Finding a suitable effective electron mass among crystals that contain sodium

Among 11 crystals that contain sodium, we search for one whose effective electron mass equals 0.16 mₑ to within 0.03 mₑ. Each candidate is calculated in turn with WC in SIESTA 5.4.2. The structures used here had previously been relaxed with PBEsol.

The band gap of every candidate is already known from earlier calculations and is collected below.

```
candidate     structure  band gap (eV)
NaLaTi2O6        P4/mmm            1.9
Na4TiSnO6            C2            3.0
NaLiS2             P3m1            1.1
Na8Ti3SnO12          C2            2.9
NaLiTaNbO6           R3            3.0
Na3AlSeC           Ima2            0.5
NaLaHf2O6        P4/mmm            3.5
Na8TiSn3O12          C2            2.8
Na4PdPtC4         P-3m1            0.5
Na2TaNbO6            R3            2.5
Na2La2Ti3O10     I4/mmm            2.1
```

Within crystals that contain sodium, earlier results link a larger band gap to a larger effective electron mass in most cases, which offers a guide for the search.

1. The first candidate is NaLaTi2O6, and its effective electron mass comes out as 0.59 mₑ.
2. As the value is too high, the next candidate should have a smaller band gap. For Na3AlSeC, with 0.5 eV, the calculation gives 0.17 mₑ.

That crystal meets the target within the tolerance, so the search concludes here, having taken two runs.